**The mean nearest-neighbour distance of crystals of four elements: selection of a crystal with the wanted value**

Among 11 crystals of four elements, one with a mean nearest-neighbour distance of 2.2999 Å within 0.0300 Å is searched for. Each candidate is calculated in turn with PBEsol+U using VASP. The candidates are listed with their known mean atomic mass.

```
candidate   structure  mean atomic mass (u)
HfTiSi2O8        Immm                    34
SrYbMg4Sb4       P2/m                    84
AlGaCu2S4         I-4                    44
MgZnTeSe         Pmm2                    74
AlGaCu2Se4        I-4                    67
Zn2SiGeP4         I-4                    44
ScZnInO4          R3m                    41
CdCu2GeSe4      I-42m                    79
ZrHfSi2O8        Immm                    38
AlGaCu2Te4        I-4                    92
LuScAl2O6      P4/mmm                    37
```

Among crystals of four elements, a higher mean atomic mass has mostly been found together with a larger mean nearest-neighbour distance in earlier calculations, and the search is guided accordingly.

1. For MgZnTeSe, the first candidate, the mean nearest-neighbour distance comes out as 2.5375 Å.
2. Too high. A lower mean atomic mass is chosen next, that of AlGaCu2Se4 (67 u), which yields 2.3999 Å.
3. Since the value is too high, AlGaCu2S4 is calculated next for its lower mean atomic mass of 44 u. The result is 2.2724 Å.

This matches 2.2999 Å within the tolerance, so the search is concluded with this crystal.